Pressure as a control on the mean nearest-neighbour distance of TiC (rock salt)

This search targets a mean nearest-neighbour distance of 2.138 Å, within 0.001 Å, for TiC (rock salt). The variable is the pressure, and revTPSS calculations in VASP supply each value. Only the settings 0, 3, 6 and 9 GPa enter the calculations, so the answer must come from among them.

A first run at 0 GPa returns 2.161 Å.

The value so far is too high. Since pressure usually brings the atoms closer together, the search moves to 6 GPa, which gives 2.145 Å.

From the last two runs, a linear estimate gives about 8.6 GPa. The nearest setting we can use is 9 GPa, which yields 2.138 Å.

The value now falls within the tolerance, which ends the search after three runs.